## Looking among crystals that contain gallium for a given effective electron mass

I look among 11 crystals that contain gallium for one with an effective electron mass of 0.42 mₑ, to within 0.02 mₑ. Each candidate is calculated in turn with r2SCAN in the unnamed code. For each candidate the band gap is already known from earlier calculations, as follows.

```
candidate         structure  band gap (eV)
Sc3Al3Ga2In3BN12         P3          1.647
Ga2In4As3P3              Cm          0.634
YGaO3                  R-3c          4.938
ScGaCu2O4             P-3m1          1.393
Al2Ga3InSb6              Cm          0.389
GaAuSnS4                I-4          1.266
YAlGa6N8               C2/m          0.587
Sc7Ga5Ge6O30             P1          4.021
Ga3B2P5                 R3m          0.843
YGaIn2O6                 R3          2.827
GaAlN2                P-6m2          2.419
```

Earlier results for crystals that contain gallium show that those with a larger band gap mostly have a larger effective electron mass. I use this to choose the next candidate. Run 1 is Sc3Al3Ga2In3BN12, giving 0.25 mₑ. Too low, so next a crystal with a larger band gap: YGaIn2O6, at 2.827 eV. It gives 0.28 mₑ. Below target, so I go to Sc7Ga5Ge6O30, with a larger band gap of 4.021 eV, and get 0.42 mₑ. That is the one. I stop here.